The density of Cs2SnPbBr6 (P4/mmm) should come to 4.530 g/cm³, within 0.030 g/cm³. Calculations in UPET 0.3.1 with PET-OMAD-S show at which share of Br replaced by Cl this happens. Runs are possible only at 0, 16.7, 50, 83.3 and 100 %.

Starting at 83.3 %, the calculation returns 4.003 g/cm³. The result falls short of the target. With one run the direction is unknown, so the next run uses 16.7 %, which gives 4.423 g/cm³. The step moves toward the target but stops short, so we go further, to 0 %, and obtain 4.524 g/cm³. This meets the target of 4.530 g/cm³ within the tolerance, and the search stops.